We have 12 crystals that contain sulfur and want the one whose transverse speed of sound is 2.921 km/s, within 0.050 km/s. Each candidate gets its own MACE-MPA-0 calculation in MACE, one after another.

Each candidate's volume per atom is already known from earlier calculations, and the table below lists them:

```
candidate             volume per atom (Å³)
Pb5Se3S2 (C2/m)                      29.04
Mg3TeSeS (Imm2)                      28.05
Zr2Hf2SeS7 (Cm)                      24.15
Zn5HgTeS5 (P3m1)                     22.27
Zn2GaAgS4 (Ama2)                     21.31
Mg8Hg4Te7Se4S (P3m1)                 32.44
Mg2CdSe2S (Imm2)                     26.81
Hg2SeS (R-3m)                        23.26
AlInS3 (R3c)                         19.84
FeNiS4 (P2/m)                        14.02
Li4SiGeS6 (Cm)                       20.41
Nb5Se3S (Cm)                         18.51
```

Among earlier results for crystals that contain sulfur, those with a larger volume per atom mostly have a lower transverse speed of sound, so that is what guides the choice here.

First up is Zn5HgTeS5, which gives 1.956 km/s. Since that is too low, FeNiS4, with a smaller volume per atom of 14.02 Å³, is next. Result: 3.934 km/s. Drawing a straight line through the last two points, the target should sit near a volume per atom of 18.25 Å³. The closest remaining candidate is Nb5Se3S, at 18.51 Å³, which gives 2.615 km/s. So here is where the search ends up. Going by the results so far and the rule we used to steer it, the crystal we want should have its volume per atom somewhere between 14.02 Å³ and 18.51 Å³, but none of the untried candidates falls in that window. After three runs, the closest we got was the value of Nb5Se3S, at 2.615 km/s.